Target: a volume per atom of 11.43 Å³ for ZrTa4C5 (C2/m), within 0.02 Å³. I vary the biaxial strain in the (001) plane and calculate with r2SCAN, using the unnamed plane-wave code. Only 0, +0.8, +1.6 and +2.4 % can be computed, so I stay with those.

Starting point +0.8 %. Result: 11.58 Å³. Current result: too high. Because stretching a crystal usually gives it more volume, the next setting is 0 %. It gives 11.44 Å³. That meets the target of 11.43 Å³, and I end the search.